We look among 11 crystals of three elements for one with a volume per atom of 29.220 Å³, within 0.500 Å³. The candidates are calculated one after the other with rVV10, using the unnamed code.

The mean atomic mass of each candidate is known already. The values are these:

```
candidate  structure  mean atomic mass (u)
GeSnS3        P2_1/c                 57.50
Sb4SeS         P-3m1                 99.68
Zn3Sn5O8        P4mm                 57.36
Mg3Sn5O8        P4mm                 49.65
ZrSi3S8         C2/m                 36.00
H3C4S         P2_1/c                 10.39
HfVSe4         P-3m1                 90.89
ZrSiS4          P2/m                 41.26
H8C9S         P2_1/c                  8.23
As4SeS         P-3m1                 68.45
H2C3S2        P2_1/c                 14.60
```

Within crystals of three elements, earlier calculations suggest that a higher mean atomic mass usually comes with a larger volume per atom. That tendency guides which candidate is tried next.

The first candidate is HfVSe4, whose volume per atom comes out as 23.358 Å³. As the result lies below the target, the next choice is Sb4SeS, with a higher mean atomic mass of 99.68 u. It gives 29.045 Å³. Since this agrees with 29.220 Å³, the crystal sought has been found, after two runs.